# Matching a target band gap within a set of crystals of space group C2/m

Here the search is over 16 crystals of space group C2/m for a band gap of 2.276 eV, allowing 0.100 eV. The calculations are done one at a time with r2SCAN in GPAW 26.7.0. Each candidate's mean atomic mass is known beforehand and shown below.

```
candidate   mean atomic mass (u)
Tl2CO3                        78
Y5Mo2O12                      44
HfTiO4                        48
ZnSn2O3                       58
NbSb2                        112
InSb                         118
Cd3Os4Si3                    118
ZrTi6N7                       34
ZrTiSn2S8                     53
ScAlCu2O4                     33
Zr4Hf3N7                      71
ZnPb2O3                       88
YCu3Au2O6                     64
Ge3SnSe4                      82
ZnGe2O3                       43
ZrPtSn2Te8                   129
```

Earlier results show that, for crystals of space group C2/m, those with a higher mean atomic mass mostly have a smaller band gap. The choice of candidates follows this.

For the first calculation I took ZrTi6N7. The result is 0.000 eV.

The value is below the target. A crystal with a lower mean atomic mass is needed, so I took ScAlCu2O4 (mean atomic mass of 33 u), and it gives 2.279 eV.

So this is the one, and the search ends after two runs.